The aim was a transverse speed of sound of 3.087 km/s for TaAs (I4_1md), within 0.020 km/s, by adjusting the share of As replaced by P. All runs were PBE calculations in the unnamed code. The calculations can only be run at 0, 25, 50, 75 and 100 %.

I started at 25 %, which gave 2.977 km/s. Since the result is below the target and one run says nothing about the direction, I ran a second calculation at 0 %, which came to 2.871 km/s. A linear estimate from the last two points puts the target at roughly 51 %, so the next run was at 50 %, the closest available setting, giving 3.093 km/s. That falls within the tolerance, so no further runs were needed.